We want to find the biaxial strain in the (001) plane at which the strain normal to the plane of AlGaPN (Pmm2) comes to −1.0 %, to within 0.2 %, using PBEsol calculations in VASP. Only the settings -2, -1, +1 and +2 % are available for runs.

The first run, at +2 %, gives −2.3 %. Our current value was too low. Physics helps here: a crystal that is stretched in a plane usually gets thinner across it. That fixes the side of the next setting, −1 %, and the run there gave 1.1 %. Taking a straight line through the last two runs, we expect the target near +0.9 %. The run at +1 %, the nearest setting available, gives −1.1 %. That meets the target of −1.0 % within the tolerance, which ends the search after three runs.

The table below lists all runs described above, in the order in which they were made.

```
strain (%)  normal strain (%)
2                        −2.3
−1                        1.1
1                        −1.1
```